This section concerns the biaxial strain in the (001) plane needed for the density of NaAg4Br5 (C2/m) to reach 5.47 g/cm³, within a tolerance of 0.01 g/cm³. I ran MACE-MPA-0 calculations in MACE at successive settings. Calculations can be carried out only at the following settings: 0, +0.8, +1.6 and +2.4 %.

The first run, at 0 %, gave 5.55 g/cm³. The value obtained so far was too high. Since stretching a crystal usually lowers its density, I chose +0.8 % as the next setting, which gave 5.51 g/cm³. The last two runs, joined by a straight line, point to about +1.60 %. At +1.6 %, the closest available setting, I obtained 5.47 g/cm³. This lies within the tolerance around the target of 5.47 g/cm³, so I ended the search after three runs.